A target lattice parameter a of 7.554 Å, with a tolerance of 0.002 Å, is set for Co3NiSi8 (Cmmm). The required share of Si replaced by Ge is located by calculations with r2SCAN in the unnamed code. Runs are possible only at the following settings: 0, 3.12, 6.25 and 12.5 %.

The first run, at 0 %, gives 7.537 Å. 3.12 % was chosen next and gave 7.539 Å. It was selected because the first run, made at an extreme setting, gave a value that was too low, which leaves only the settings on one side. The direction of the last step was correct, though not sufficient. At 6.25 %, further along, 7.553 Å is obtained. The tolerance is met, and the search is concluded after three runs.